The target is an in-plane stress of -5.7 GPa for Al2O3 (R-3c), with a tolerance of 0.5 GPa. The setting varied is biaxial strain in the (0001) plane. Each run is a PET-OMAD-S calculation in UPET 0.3.1. Calculations can be run at -1, -0.5, +0.5 and +1 % and at no other settings.

Starting at +0.5 % gives a value of 2.7 GPa. The value so far is too high. It is known that more stretching needs more tensile stress. The next setting is therefore -1 %. It gives -5.6 GPa. That is within the allowed distance from -5.7 GPa. The search is complete.